Finding the uniaxial strain along z that gives WS2 (P6_3/mmc) a target volume per atom

We want the volume per atom of WS2 (P6_3/mmc) to come to 17.50 Å³, give or take 0.02 Å³, and we look for the uniaxial strain along z that does this. Each run is a PBE+D3(BJ) calculation in the unnamed plane-wave code. Our choice is restricted to 0, +0.6, +1.2, +1.8, +2.4 and +3 %, because these are the only settings at which a run can be done.

The first run, at +1.8 %, gives 17.75 Å³.

So far the result is too high. We know that stretching a crystal usually gives it more volume, and this tells us which side to move to. The next setting is +1.2 %, and it gives 17.64 Å³.

From the last two runs, a straight line suggests +0.44 %. We take the nearest available setting, +0.6 %, and obtain 17.54 Å³.

The direction was right, the step too short. At 0 %, further on, the result is 17.43 Å³.

No available setting meets the target. The neighbouring settings 0 % and +0.6 % bracket 17.50 Å³, yet neither result is within the tolerance. We keep +0.6 % as the closest, with 17.54 Å³, and note that a straight line between the two results crosses 17.50 Å³ at about +0.38 %.